# Finding a crystal with a chosen effective hole mass among crystals that contain titanium

In this example we had 13 crystals that contain titanium and wanted to find one with an effective hole mass of 1.91 mₑ, within 0.07 mₑ. We calculated the effective hole mass with SCAN in VASP, one candidate at a time. All structures had been relaxed with r2SCAN before we ran the calculations described here.

The minimum direct gap of each candidate was already known from earlier calculations. We listed these values in the table below.

```
candidate   structure  minimum direct gap (eV)
TiGeO4         P2_1/c                      1.9
TiO2             Pbca                      2.7
TiSiO4          P-3m1                      3.7
MgTiO3            R3c                      4.1
ZrTi3O8            P2                      3.2
TiSiC2           P3m1                      1.6
Sc3Ti2N3O4      I-4m2                      0.8
Sr2TiPbO6      P4/mmm                      1.4
HfTi2SiO8        C2/m                      2.2
TiSi2GeO8        P3m1                      5.1
Ti2SnPb3O9         Cm                      3.0
Ba2TiPbO6      P4/mmm                      1.5
ZrHf2TiO8        Pmm2                      3.2
```

From earlier results we knew that, for crystals that contain titanium, the effective hole mass mostly rose with the minimum direct gap. So when we needed a larger effective hole mass, we looked at candidates with a larger minimum direct gap. We began with TiSiC2 and obtained an effective hole mass of 0.66 mₑ. The result was below the target. We therefore picked MgTiO3, with a larger minimum direct gap of 4.1 eV, and got 1.89 mₑ. The value lay within the tolerance, so this crystal was the one, and the search was complete after two runs.